# Which biaxial strain in the (110) plane brings NiSi2 (fluorite) to the wanted minimum optical phonon frequency?

We calculate the minimum optical phonon frequency of NiSi2 (fluorite) with r2SCAN in the unnamed code at several values of the biaxial strain in the (110) plane, and stop when it reaches 306.24 cm⁻¹ within 2.00 cm⁻¹. At present the workflow accepts just the settings 0, +0.75, +1.5 and +2.25 %.

At +1.5 %, the first calculation yields 293.66 cm⁻¹. This is too low, and one run does not show which way to go, so we make a second run at +2.25 %. It gives 281.70 cm⁻¹. By a linear estimate, the target lies at about +0.71 %. The run at +0.75 %, the nearest available setting, gives 305.75 cm⁻¹. This lies within the tolerance, and the search closes after three runs.